**The effective hole mass across crystals that contain tantalum and the search for a target value**

Among 10 crystals that contain tantalum, which one reaches an effective hole mass of 0.819 mₑ, within 0.040 mₑ? We calculate the effective hole mass with PBE+D3(BJ) in GPAW 26.7.0, candidate by candidate.

For each candidate, earlier calculations provide the band gap. These values are collected below.

```
candidate    structure  band gap (eV)
Ta2Re2Se3S5         Pm          0.521
TaReMo2S8         Pmm2          0.543
Ta2BiPS4O4          Cm          2.117
TaBiC2             R3m          0.750
TaReS4              Pm          0.568
KYTaBiO6          P4mm          1.547
Ta2Se5            Pmmn          0.467
TaSbCl8           Cmmm          1.086
TaPF8             Cmmm          2.481
TaSbCl8             P2          1.979
```

For crystals that contain tantalum, band gap and effective hole mass tend to rise together. A larger band gap mostly means a larger effective hole mass. This trend steers the search. Starting with TaBiC2, we obtain 0.694 mₑ. The result is too low. TaSbCl8 (Cmmm) has a larger band gap, namely 1.086 eV. It comes out at 0.838 mₑ. The target was 0.819 mₑ. This crystal meets it, so the search stops here.